### Progress on adjusting share of Se replaced by S to bring the lattice parameter c of Ge2Sb2Se5 (Cm) to a target value

At which share of Se replaced by S does Ge2Sb2Se5 (Cm) reach a lattice parameter c of 8.85 Å, within 0.02 Å? We settle this with LDA calculations done in VASP. We can run the calculation at 0, 40, 60, 80 and 100 %, but not at settings between these values.

At 100 %, the starting point, the result is 8.52 Å.

The first run already used the setting at the end of the range, and its value came out too low. Only settings on one side remain, so the next run used 60 %, which gave 8.61 Å.

The change went the right way but fell short. Moving on to 40 % gives 8.67 Å.

Since the last step did not go far enough, the next setting is 0 %, further in the same direction, with a result of 8.85 Å.

This result is inside the tolerance, so the search is complete.